Let us ask at what biaxial strain in the (0001) plane the maximum zone-centre phonon frequency without LO shift of GaAlAs2 (P3m1) equals 365.63 cm⁻¹, allowing a tolerance of 0.80 cm⁻¹. The answer comes from calculations with PBEsol, made in VASP 6.6.1. We are restricted to the settings -2.4, -1.6, -0.8 and 0 %, since these are the only ones for which calculations can be run.

A first calculation at 0 % yields 354.51 cm⁻¹.

The first run used a setting at one end of the available range, and its value came out too low. Only the settings on one side of it therefore remain, and the next is -0.8 %, which gives 360.24 cm⁻¹.

By a linear estimate from the two latest runs the target lies at about -1.55 %, so the next run is made at -1.6 %, the nearest setting available. It gives 365.63 cm⁻¹.

The result meets the target of 365.63 cm⁻¹ within the tolerance, which ends the search after three runs.

For reference, the runs are gathered below in the sequence in which they were performed.

```json
[
  {"strain (%)": 0, "max. phonon at Γ, no LO shift (cm⁻¹)": 354.51},
  {"strain (%)": -0.8, "max. phonon at Γ, no LO shift (cm⁻¹)": 360.24},
  {"strain (%)": -1.6, "max. phonon at Γ, no LO shift (cm⁻¹)": 365.63}
]
```